**Exercise: the biaxial strain in the (11-20) plane that gives VGa3O7 (R3m) a chosen mean nearest-neighbour distance**

Exercise: at which biaxial strain in the (11-20) plane does the mean nearest-neighbour distance of VGa3O7 (R3m) reach 1.7934 Å, within 0.0008 Å? Calculations with PBEsol in VASP 6.6.1 answer this. Only the settings -1, 0, +1 and +2 % can be used for runs.

Run 1, at +1 %, gives 1.8039 Å.

The value is too high. We know that stretching a crystal usually moves its atoms apart, so 0 % is the setting to try, and it yields 1.7988 Å.

A straight line through the last two runs reaches the target at about −1.1 %. The nearest available setting is −1 %, which gives 1.7939 Å.

This is within the tolerance, and the search stops here, after three runs.